We set out to find which of 16 crystals of space group Fm-3m has a band gap of 3.19 eV, within 0.30 eV, calculating the band gap with GLLB-SC in GPAW 26.7.0 for one candidate at a time. All calculations start from structures that had previously been relaxed with PBEsol.

We started from the known mean atomic mass of all candidates, given in the table below.

| candidate | mean atomic mass (u) |
|---|---|
| Na2PtH6 | 27.5 |
| Cs2LiIrC6N6 | 38.8 |
| PbAsO3 | 66.0 |
| Cs2TeBr6 | 97.0 |
| Ba2MgWO6 | 57.9 |
| Cs2LiBiBr6 | 96.1 |
| KSbF6 | 34.4 |
| Cs2SnCl6 | 66.4 |
| Li3Bi | 57.4 |
| K3As | 48.1 |
| Rb2AgSbCl6 | 61.3 |
| Sr2CaWO6 | 49.5 |
| NaSbF6 | 32.3 |
| Ba2ZrHfO6 | 64.0 |
| Cs2SiF6 | 45.3 |
| Ba2TaBiO6 | 76.1 |

Within crystals of space group Fm-3m, earlier results show the mean atomic mass and the band gap moving in opposite directions for the most part, with a higher mean atomic mass mostly meaning a smaller band gap, and this informed the order of the search. Our starting point was Cs2LiBiBr6, for which the calculation gave 4.83 eV. With the value above the target, we moved to Cs2TeBr6, whose mean atomic mass of 97.0 u is higher, and found 3.14 eV. The search therefore stopped with this crystal as the one being looked for.